For NiCu2Ag3Sn2 (R3m), we want to find the pressure at which the mean nearest-neighbour distance comes to 2.620 Å, within 0.005 Å. We answer this with calculations using PET-OMat-S in UPET. To answer this, we work with a short list of settings: 0, 4, 8, 12 and 16 GPa. No other settings can be used for the runs.

The first run, at 0 GPa, gives 2.684 Å. At this point the result is too high. Here a basic fact helps us: pressure usually brings the atoms closer together. Following it, we choose 8 GPa for the next run and obtain 2.623 Å. This is close enough to the target of 2.620 Å, so the search ends after two runs.